The effective hole mass of GeSb2Te2S2 (single layer) depends on the biaxial strain in its plane. Which biaxial strain in its plane gives 1.86 mₑ, within 0.05 mₑ? LDA calculations in FLEUR are used to find out. Geometries were not relaxed here. They were taken from a relaxation with rVV10. Runs are available only at -1.6, -0.8, 0, +0.8 and +1.6 %.

First run: 0 %, giving 1.47 mₑ. The result is too low. One point does not give a direction. So the next run is at +0.8 %, giving 1.46 mₑ.

Wrong direction. So the next run is at −0.8 %, on the other side. Result: 1.88 mₑ. That is close enough to 1.86 mₑ. Search done after three runs.